# Finding the biaxial strain in the (001) plane that gives GaInAs2 (P-4m2) a chosen in-plane stress

At which biaxial strain in the (001) plane does the in-plane stress of GaInAs2 (P-4m2) reach -1.34 GPa, within 0.10 GPa? Calculations with vdW-DF-C09 in SIESTA 5.4.2 answer this. The choice is limited to -1.5, -0.75, +0.75 and +1.5 %, since runs are possible only there.

The first result, at +1.5 %, is 1.20 GPa. +0.75 % comes next and gives 0.64 GPa. It was chosen because the value so far is too high and more stretching needs more tensile stress.

A straight line through the last two runs reaches the target at about -1.90 %. The nearest available setting, -1.5 %, gives -1.35 GPa. The result is within the tolerance, and no further run is needed.

The table below lists all runs in the order in which they were made.

| strain (%) | in-plane stress (GPa) |
|---|---|
| 1.5 | 1.20 |
| 0.75 | 0.64 |
| -1.5 | -1.35 |